### Tuning the maximum zone-centre phonon frequency without LO shift of Be2Ge (antifluorite) by biaxial strain in the (110) plane

This memo reports a search for the biaxial strain in the (110) plane at which Be2Ge (antifluorite) has a maximum zone-centre phonon frequency without LO shift of 387.3 cm⁻¹, to within 0.5 cm⁻¹. All runs use PBEsol in the unnamed plane-wave code. Runs are available only at 0, +0.75, +1.5 and +2.25 %.

The first run, at +0.75 %, gives 385.1 cm⁻¹. A second point is needed to find the direction, as the value is too low. At +2.25 % it is 376.9 cm⁻¹. From the last two points, a linear estimate places the target at about +0.35 %. The run at 0 %, the closest setting, returns 387.1 cm⁻¹. Since this is within tolerance, the search ends after three runs.